Strain along [110] under uniaxial stress and the density of Ba3SrTe4 (Pm-3m)

At which strain along [110] under uniaxial stress does the density of Ba3SrTe4 (Pm-3m) reach 4.860 g/cm³, within 0.004 g/cm³? Calculations with MACE-MPA-0 in MACE answer this question. At present, runs can be set up at -2, -1, 0, +1 and +2 % only.

At -2 %, the first run gives 4.926 g/cm³. It is known that stretching a crystal usually lowers its density. As the current value is too high, the next setting is 0 %, and it gives 4.882 g/cm³. From a linear estimate through the last two runs, the target lies at about +1.0 %. The closest setting, +1 %, gives 4.861 g/cm³. The target of 4.860 g/cm³ is met within the tolerance, and no further runs are needed.